Using the unnamed code with PBEsol, the effective hole mass is calculated for candidates from 16 crystals of four elements, one at a time, until one reaches 0.65 mₑ within 0.06 mₑ. The band gap of each candidate is known from earlier calculations and is listed below.

```
candidate    structure  band gap (eV)
Zn2AlAgSe4       I-42m          1.044
BaCdSO            Cmcm          1.634
BeAg2SnS4          I-4          0.846
Y2ScInN4          C2/m          0.876
MgZn2CdO4           Pm          0.773
ZnAg2SiSe4         I-4          0.780
Mg3Zn3Se2S4       P3m1          1.700
MgZnSi2N4           Pc          3.486
SiGeSn2O8         Cmm2          1.461
MgCd3HgSe5          Cm          0.443
ScAl2B2N5          R3m          2.348
Sr2TiGeO6        P-3m1          2.426
Ba2CdSe2F2       P-4m2          1.894
MgCd5Te4Se2       P3m1          0.429
Zn2CdTe2Se          Cm          0.701
LiMn2FeO6           R3          0.667
```

For crystals of four elements, previous results indicate that the effective hole mass is mostly larger where the band gap is larger, and the search makes use of this. Zn2AlAgSe4 is taken first, and its effective hole mass is 0.27 mₑ. This is too low, so a crystal with a larger band gap comes next: BaCdSO, whose band gap is 1.634 eV. It gives 0.62 mₑ. This crystal is therefore the one being looked for.